**Tuning the formation energy of Ge4TeSe3 (R3m) through the share of Ge replaced by Pb**

To find the share of Ge replaced by Pb for which the formation energy of Ge4TeSe3 (R3m) equals −0.6217 eV/atom within 0.0200 eV/atom, we run a series of PET-MAD-S 1.6 calculations in UPET 0.3.1. Runs are only possible at the following settings: 0, 50, 75 and 100 %.

Our first run is at 50 % and gives −0.3738 eV/atom. This is too high, and a single run does not show which way to go, so a second run follows at 75 %. It gives −0.4965 eV/atom. The step helped, though not enough. Continuing to 100 % gives −0.6198 eV/atom. This is close enough to the target of −0.6217 eV/atom, within the tolerance, and the search ends after three runs.